Which of 11 crystals of space group R3m has an elastic constant C33 of 215.4 GPa, to within 5.0 GPa? To find out, the elastic constant C33 is calculated for one candidate at a time with MACE-MPA-0+D3(BJ) in MACE. Earlier calculations already give the mean nearest-neighbour distance of each candidate, as the table below shows.

| candidate | mean nearest-neighbour distance (Å) |
|---|---|
| Hg4Te3Se | 2.780 |
| WS2 | 2.409 |
| Hg2PbI6 | 3.097 |
| Al5SbAs4 | 2.465 |
| CuBiAsCl | 2.443 |
| As2Te2S | 2.734 |
| Bi2Sb2Te5Se | 3.041 |
| MgZn3CdO5 | 1.999 |
| MnZnPCl | 2.363 |
| Zn2PbI6 | 2.973 |
| Cd2PbI6 | 3.081 |

Looking at earlier results for crystals of space group R3m, a larger mean nearest-neighbour distance generally comes with a lower elastic constant C33. This trend, limited to crystals of space group R3m, shapes the search.

The search opens with CuBiAsCl, and the result is 28.8 GPa.

Too low, so we turn to a smaller mean nearest-neighbour distance, choosing MgZn3CdO5 (1.999 Å), which gives 213.7 GPa.

That settles it: this is the crystal that meets the target of 215.4 GPa.